I want the lattice parameter a of AlCuO2 (P6_3/mmc) to come to 2.7726 Å, within 0.0050 Å, and I search for the pressure that achieves this with SevenNet-0 calculations in SevenNet 0.13.0. For this exercise, runs are possible at 0, 5, 10 and 15 GPa only.

At 0 GPa, the first result is 2.8782 Å. The current result is too high. I use the fact that pressure usually shortens the lattice parameters to choose the side, and run 10 GPa. The result is 2.8059 Å.

The linear estimate from the last two runs is about 14.6 GPa. I use 15 GPa, the nearest available setting, which gives 2.7758 Å. Close enough: the search finishes here, after three runs in total.